### Tuning the minimum direct gap of AlGaAsP (Pmm2) by biaxial strain in the (100) plane

This protocol describes a search for the biaxial strain in the (100) plane at which the minimum direct gap of AlGaAsP (Pmm2) equals 1.313 eV within 0.006 eV. All runs use PBEsol in VASP 6.6.1. No settings other than 0, +0.75, +1.5 and +2.25 % can be used for a run.

We begin with 0 %, which yields 1.330 eV. The first run used a setting at one end of the available range, and its result came out too high. Only settings on one side are left to try, so the next run uses +0.75 %. It gives 1.316 eV. This lies within the tolerance around the target of 1.313 eV, so the search ends after two runs.